### Screening films that contain carbon for a given ionisation energy

This section searches 17 films that contain carbon for a crystal with an ionisation energy of 6.4 eV, allowing a deviation of 0.1 eV. Calculations with PBE in VASP 6.6.1 are carried out for one candidate after another.

For each candidate, the mean nearest-neighbour distance has already been calculated. These values are given in the table that follows.

```
candidate        crystal structure                    film  mean nearest-neighbour distance (Å)
NaLiC2(100)                   Imm2                   8.1 Å                                1.819
TiSiC2(11-20)                 P3m1                   8.0 Å                                1.899
Al2CO(100)                    Ima2                   7.9 Å                                1.884
Cs2TeC2SN2(100)                  –  8 Å, Te at the surface                                1.858
SiSnC2(11-20)                 P3m1                   5.0 Å                                1.905
Si2SnC3(100)                  Imm2                   8.1 Å                                1.893
VAlC2(11-20)                  P3m1                   6.8 Å                                1.886
Si2CN4(100)                   Aea2                   5.5 Å                                1.468
SrCO3(110)                    Pnma                   5.6 Å                                1.515
SnCO4(100)                     I-4                   9.7 Å                                1.505
Si4GeC(010)                     Cm                   7.2 Å                                2.033
CaBe2CS(11-20)                P3m1                   6.9 Å                                1.916
CsCSN(100)                       –   8 Å, S at the surface                                1.806
HfC(110)               zinc blende                   3.6 Å                                2.064
Al4C3(10-11)                  R-3m                   8.7 Å                                1.957
LiBC(11-20)               P6_3/mmc                   6.9 Å                                1.734
Si3C(11-20)                    R3m                   3.4 Å                                1.915
```

Earlier results for films that contain carbon show that those with a larger mean nearest-neighbour distance mostly have a lower ionisation energy. This guides the choice of candidates. The search begins with Al2CO(100), and the calculation gives 4.9 eV. The result lies below the target, so the search turns to LiBC(11-20), whose mean nearest-neighbour distance of 1.734 Å is smaller. Its calculated value is 4.5 eV. Here the rule of thumb fails: LiBC(11-20) moves the result away from the target. The mean nearest-neighbour distance alone cannot predict the outcome, so the search proceeds. Since the result is below the target, a crystal with a smaller mean nearest-neighbour distance is chosen next. This is Si2CN4(100), whose mean nearest-neighbour distance is 1.468 Å, and its result is 6.4 eV. This is close enough to the target of 6.4 eV, and the search among the crystals ends here.